### Which of the crystals of four elements has the wanted longitudinal speed of sound

So here's the problem: of 12 crystals of four elements, which one has a longitudinal speed of sound of 2.8 km/s, to within 0.1 km/s? We'll compute the longitudinal speed of sound one candidate at a time, with PBEsol in GPAW 26.7.0. We can start from what earlier calculations tell us, namely the volume per atom of each candidate:

| candidate | volume per atom (Å³) |
|---|---|
| SrZrSeO2 (P4/mmm) | 18.55 |
| ZnSiCS (R3m) | 13.86 |
| Al4SbAs2P (Pm) | 23.70 |
| Al4Sb2AsP (I-42m) | 25.19 |
| SrLi4Se2I2 (P4/mmm) | 27.67 |
| Zn2InCuS4 (I-42m) | 20.00 |
| CsPbBr2Cl (P4/mmm) | 38.65 |
| BeCd2Te2S (I-4m2) | 26.57 |
| Cs2InAgF6 (Fm-3m) | 18.32 |
| Zn2Si2As3P (C2) | 20.67 |
| ScInCu2O4 (C2/m) | 13.16 |
| KLiZnTe2 (I-4m2) | 27.60 |

For crystals of four elements, the volume per atom and the longitudinal speed of sound have mostly moved in opposite directions in earlier results: a larger volume per atom, a lower longitudinal speed of sound. That tells us where to look next.

First we calculate SrLi4Se2I2. The result is 3.3 km/s. Too high. We go to a larger volume per atom and take CsPbBr2Cl, whose volume per atom is 38.65 Å³. That gives 2.8 km/s. This result falls within the tolerance, which makes this crystal the one being looked for.